**Electron affinity among films with (11-20) faces**

Among 9 films with (11-20) faces, the one sought has an electron affinity of 3.980 eV, allowing 0.080 eV. Its electron affinity is obtained candidate by candidate with PBE in GPAW. All structures were first relaxed with PBEsol. Earlier calculations give the band gap of each candidate, as listed below.

```
candidate	crystal structure	film	band gap (eV)
Ga2SbP(11-20)	P3m1	6.1 Å	0.35
Si3SnC4(11-20)	P3m1	8.0 Å	0.48
GeSe(11-20)	R3m	11.7 Å	0.68
MgBeO2(11-20)	P3m1	4.5 Å	3.31
AlGaInAs3(11-20)	P3m1	4.1 Å	1.73
LiCrPBr(11-20)	P3m1	7.0 Å	0.24
Ga2In2SbAsP2(11-20)	–	8 Å, Sb at the surface	1.31
MgZnS2(11-20)	R3m	7.8 Å	2.90
CaPbS2(11-20)	R-3m	4.1 Å	2.68
```

Within films with (11-20) faces, earlier results link a larger band gap to a smaller electron affinity in most cases, which guides the choice of candidates.

For Ga2In2SbAsP2(11-20), the first candidate, the calculation gives 3.700 eV. Since the result falls short of the target, GeSe(11-20) follows, its band gap being smaller at 0.68 eV. The result is 4.008 eV. Here the crystal that was looked for is found, and no further candidates are needed.